We want the volume per atom of Ca2GeO4 (I4/mmm) at 10.67 Å³, within 0.05 Å³. Calculations with PBEsol in Quantum ESPRESSO 7.5 tell us which pressure achieves this. We treat the settings as a discrete list: 0, 5, 10 and 15 GPa. A run at any value outside this list is not possible.

Our first setting is 0 GPa. It gives 11.63 Å³. The value so far is too high. Since pressure lowers the volume per atom, we move to 5 GPa, which gives 11.27 Å³.

A linear estimate from the last two runs points to about 13.3 GPa. We run at 15 GPa, the closest setting we have, and get 10.69 Å³. The result matches 10.67 Å³ within the tolerance, which ends the search.